To find the thickness of a film with (001) faces that gives WSiGe (Cmcm) a surface energy of 2.252 J/m² (within 0.005 J/m²), I ran a series of LDA calculations in Quantum ESPRESSO. Runs can be set up at 4.6, 6.9, 9.2 and 11.5 Å, but not at any setting other than these.

A first run at 11.5 Å comes out at 2.307 J/m². At an end of the range, the first value was too high. There is nothing further out to try, so the search steps inward to 9.2 Å, where the value is 2.274 J/m². Still short of the target, though moving the right way, so I continued to 6.9 Å, which gives 2.252 J/m². This result is close enough to 2.252 J/m², and the search ends after three runs.

The full list of runs, in the order they were carried out, is below.

| thickness (Å) | surface energy (J/m²) |
|---|---|
| 11.5 | 2.307 |
| 9.2 | 2.274 |
| 6.9 | 2.252 |